We wish to determine the pressure that brings the change in volume per atom of Na2Te (antifluorite) to -10.578 %, to within 0.600 %. The calculations are made in VASP with PBEsol. It should be kept in mind that runs are possible at 1.5, 3, 4.5 and 6 GPa and at no other settings.

Our starting point is 1.5 GPa, which gives -6.186 %.
Since the first run sat at the edge of the available settings and its value was too high, the remaining settings all lie on one side. Of these, 4.5 GPa is tried next and gives -14.456 %.
A straight line through the last two results reaches the target at about 3.1 GPa. The nearest available setting is 3 GPa, which gives -10.828 %.
With this result the target is met within the tolerance. In total the search required three runs.

For reference, every run from the preceding steps is collected in the following table, in the order of execution.

```
pressure (GPa),change in volume (%)
1.5,-6.186
4.5,-14.456
3,-10.828
```